The goal is a crystal with a band gap of 2.065 eV, within 0.080 eV. The candidates are 15 sheets that contain iodine. We compute them one after another with PBE+D3(BJ) in GPAW 26.7.0. Known values of the mean nearest-neighbour distance, from earlier calculations, are listed for each candidate in the table.

```
candidate                      form  mean nearest-neighbour distance (Å)
Hf2As2IBr              single layer                                2.705
ZrTiI2N2                   2 layers                                2.337
BiSbSe2I2                  2 layers                                2.851
SbI3                       2 layers                                3.026
Al2GeI2      turned 180°, I over Al                                2.741
CdGeI6                 single layer                                2.807
CrI2                   single layer                                2.741
BiIO                       2 layers                                2.691
TiPbI3Cl3                  2 layers                                2.596
Hf2IBrN2        parallel, I over Hf                                2.421
Tl2Pt4Bi3I3            single layer                                2.766
TiIN                   single layer                                2.275
CdI2            parallel, I over Cd                                2.999
ZnAl2P2I2                  2 layers                                2.412
Fe2AsI                     2 layers                                2.496
```

In earlier results for sheets that contain iodine, a larger mean nearest-neighbour distance usually accompanies a larger band gap. Candidates are chosen with this in mind.

We start with TiPbI3Cl3, which gives 1.089 eV. The value lies below the target, so we move to a larger mean nearest-neighbour distance. BiSbSe2I2 has 2.851 Å and gives 1.403 eV. This falls short of the target. The next candidate has a larger mean nearest-neighbour distance. We choose SbI3, with 3.026 Å, which yields 2.098 eV. This crystal is therefore the one sought, and the search ends.